Data on Si3Sn (R3m): mean nearest-neighbour distance versus biaxial strain in the (0001) plane

This section follows a search for the biaxial strain in the (0001) plane that brings the mean nearest-neighbour distance of Si3Sn (R3m) to 2.4377 Å, with a tolerance of 0.0020 Å, based on SevenNet-0 runs in SevenNet. Runs are available at 0, +1.5, +3 and +4.5 % and at no other settings, which means the setting in question can only be one of these.

A first calculation at 0 % yields 2.4123 Å.

It is known that stretching a crystal usually moves its atoms apart. With the current value too low, this pointed the search toward +3 %, and the run there gave 2.4365 Å. This lies within the tolerance, so the search ends here after two runs.